At which pressure does the density of ScBP2 (P-3m1) come to 3.374 g/cm³, to within 0.010 g/cm³? Calculations with r2SCAN in VASP 6.6.1 are used to answer this. Calculations are available only at the following settings: 0, 2.5, 5 and 7.5 GPa.

The initial setting is 2.5 GPa, and the corresponding result is 3.300 g/cm³.

So far the result is too low. It is known that pressure raises the density. The search therefore moves to 5 GPa, which yields 3.368 g/cm³. The deviation from the target is within the tolerance, and the search stops here.